# Among crystals of space group P4mm, a crystal with the wanted longitudinal speed of sound

We are looking among 13 crystals of space group P4mm for one with a longitudinal speed of sound of 6.1 km/s, to within 0.1 km/s. Each candidate is calculated separately with SevenNet-l3i5 in SevenNet.

The table below lists the mean atomic mass of each candidate, which is already known.

| candidate | mean atomic mass (u) |
|---|---|
| AlCoAgPt | 97 |
| Al3NiRhRu | 57 |
| CoNiCu3Pt | 84 |
| WSeO6 | 45 |
| Mg2ZnHgO4 | 47 |
| Cu8Sb3As | 79 |
| Mn3CoNiPt | 80 |
| VAlSi2S2 | 33 |
| Ti2SnPb3O9 | 65 |
| ZrHf2TiN4 | 69 |
| Al3CoNiPt | 66 |
| SrZrNi4Si4 | 53 |
| Ti3NbCN3 | 36 |

For crystals of space group P4mm, earlier results show a longitudinal speed of sound that is mostly lower where the mean atomic mass is higher. We let this guide which candidate to try.

Our first calculation is for Cu8Sb3As: 3.7 km/s.

Too low. The next candidate is Mg2ZnHgO4, with a lower mean atomic mass of 47 u, and it gives 4.8 km/s.

To bring the value up we choose a lower mean atomic mass: VAlSi2S2 has 33 u and gives 6.1 km/s.

This is within the tolerance, so the search ends with this crystal after three runs.